Finding the pressure that gives La2MgTiO6 (P2_1/c) a chosen change in volume per atom

We want the pressure that brings the change in volume per atom of La2MgTiO6 (P2_1/c) to -4.56 %, to within 0.30 %. Calculations with PBE in Quantum ESPRESSO 7.5 are used to find it. The workflow can run calculations only at 3, 6, 9 and 12 GPa.

Our first setting is 9 GPa. The result is -5.46 %. That falls short of the target. To learn which way to move, we run a second calculation at 3 GPa and obtain -2.00 %. The target is bracketed by the runs at 3 GPa and 9 GPa. A run at 6 GPa, in between, gives -3.82 %. The search ends without a setting inside the tolerance. The target of -4.56 % falls between the results of 6 GPa and 9 GPa, two neighbouring settings, but neither lands close enough. The better of them is 6 GPa, at -3.82 %. Linear interpolation between the two results gives about 7.4 GPa for the target.